# Search over pressure for a wanted lattice parameter a of HfN (rock salt)

The question was at which pressure the lattice parameter a of HfN (rock salt) reaches 4.505 Å, within 0.001 Å. It was answered by calculations with PBE in CP2K 2026.2. Only 0, 1.5, 3 and 4.5 GPa are available as settings for these runs.

A first run was made at 0 GPa and gave 4.522 Å.

The run so far gave a value that is too high, and pressure usually shortens the lattice parameters. This points towards 3 GPa, which was run next and gave 4.505 Å. With this result the target of 4.505 Å is reached within the tolerance, and the search was ended after two runs.